**Search over pressure for a set maximum zone-centre phonon frequency without LO shift of GaPO4 (P3_121)**

The maximum zone-centre phonon frequency without LO shift of GaPO4 (P3_121) should come to 1171.96 cm⁻¹ (tolerance 1.00 cm⁻¹). The pressure is varied, and each setting is calculated with LDA in VASP 6.6.1. Calculations are limited to 0, 4, 8 and 16 GPa.

The first setting tried is 0 GPa, which gives 1165.98 cm⁻¹.

Too low on the first run, which already used an extreme setting. The remaining choices all lie on one side. Trying 4 GPa: 1171.29 cm⁻¹.

Close enough to 1171.96 cm⁻¹. Stopped after two runs.